### Finding the biaxial strain in the (001) plane that gives FeNiPd2 (P4/mmm) a chosen volume per atom

The task is to find the biaxial strain in the (001) plane that brings the volume per atom of FeNiPd2 (P4/mmm) to 13.110 Å³, within 0.010 Å³. Each run is a PBEsol calculation in VASP. Only the settings -1, 0, +1 and +2 % are open to us.

The first run, at 0 %, gives 12.938 Å³. So far the value is too low. We know that stretching a crystal usually gives it more volume. The search therefore moves to +2 %. The result is 13.110 Å³. That result is close enough to the target of 13.110 Å³. The search stops here.